In this exercise, the band gap of 9 crystals that contain oxygen is calculated one at a time with r2SCAN in VASP until one comes within 0.2 eV of 2.6 eV.

Known from earlier calculations, the mean nearest-neighbour distance of each candidate is given in the following table.

```
candidate   structure  mean nearest-neighbour distance (Å)
Ce2CuO4        I4/mmm                                 2.19
HfTiAl4O10       Amm2                                 1.86
Y2Ti2O7          C2/m                                 1.90
FeSbO4           Cmmm                                 1.98
MgZnAl4O8          Cm                                 1.89
Ba2ScSnO6       Fm-3m                                 2.24
AlAgMo2O8        P2/c                                 1.85
NbVIr2O8         Cmm2                                 1.93
VGaO4            C2/m                                 1.78
```

The choice is guided by earlier results for crystals that contain oxygen, where a smaller band gap is mostly found together with a larger mean nearest-neighbour distance. The search begins with NbVIr2O8, whose band gap is 0.4 eV. The result is too low, so the search moves to a smaller mean nearest-neighbour distance. For VGaO4, with 1.78 Å, the value is 2.5 eV. The search among the candidates therefore ends with this crystal, whose result lies within the tolerance.